This section describes how I searched 10 crystals with the zinc-blende structure for a band gap of 0.592 eV (within 0.060 eV), computing the band gap for each candidate in turn with PW91 in FLEUR. The structures used here are those obtained from an earlier relaxation with PBE.

I used the already known mean atomic masses of the candidates, collected in the following table.

```json
[
  {"candidate": "SiGe", "mean atomic mass (u)": 50.36},
  {"candidate": "GeSn", "mean atomic mass (u)": 95.67},
  {"candidate": "GaSb", "mean atomic mass (u)": 95.74},
  {"candidate": "ZnTe", "mean atomic mass (u)": 96.49},
  {"candidate": "InN", "mean atomic mass (u)": 64.41},
  {"candidate": "ZnSe", "mean atomic mass (u)": 72.18},
  {"candidate": "RuSi", "mean atomic mass (u)": 64.58},
  {"candidate": "InP", "mean atomic mass (u)": 72.90},
  {"candidate": "GaP", "mean atomic mass (u)": 50.35},
  {"candidate": "AlP", "mean atomic mass (u)": 28.98}
]
```

Among crystals with the zinc-blende structure, a higher mean atomic mass has mostly gone with a smaller band gap in earlier results, and I chose candidates accordingly.

The first candidate is GeSn, whose band gap comes out as 0.000 eV. Since the result falls short of the target, the next candidate has a lower mean atomic mass. I took InP (72.90 u) and obtained 0.392 eV. From a linear estimate based on the last two results, the target corresponds to a mean atomic mass near 61.28 u. The closest remaining candidate is InN, with 64.41 u. Its result is 0.000 eV. Contrary to expectation, InN ends up further from the target, a reminder that the mean atomic mass is not all that counts. I continued from this point. Since the result falls short of the target, the next candidate has a lower mean atomic mass. I took GaP (50.35 u) and obtained 1.542 eV. To bring the result down, I turned to SiGe, which has a higher mean atomic mass of 50.36 u. Its result is 0.631 eV. The search therefore ends here, with this crystal as the one sought.